This search looks for the biaxial strain in the (0001) plane at which the density of BiOF (R-3m) hits 8.945 g/cm³ to within 0.010 g/cm³, using PBEsol as implemented in VASP. Runs are possible only at -3.6, -2.4, -1.2 and 0 %.

A first calculation at −2.4 % yields 9.039 g/cm³.

The current result is too high. It helps to recall that stretching a crystal usually lowers its density. Following that, we moved to −1.2 %, with a result of 8.945 g/cm³.

That is close enough to 8.945 g/cm³ to count, so the search ends after two runs.